Determination of the strain along [1-100] under uniaxial stress at which WS2 (R3m) attains a target band gap

The aim was to find the strain along [1-100] under uniaxial stress for which the band gap of WS2 (R3m) equals 1.451 eV to within 0.006 eV. To this end, HLE17 calculations were run with VASP 6.6.1. The calculations were based on structures relaxed in advance with HSE06+D3. Runs are available at -2.4, -1.6, -0.8 and 0 % only.

A first calculation was made at 0 %, yielding 1.353 eV.

A value below the target was obtained in the first run, which used a setting at one end of the range. The search is therefore continued on the one remaining side, with −1.6 %. The result is 1.448 eV.

The target is reached at −1.6 %, with 1.448 eV. The search was thus completed after two runs.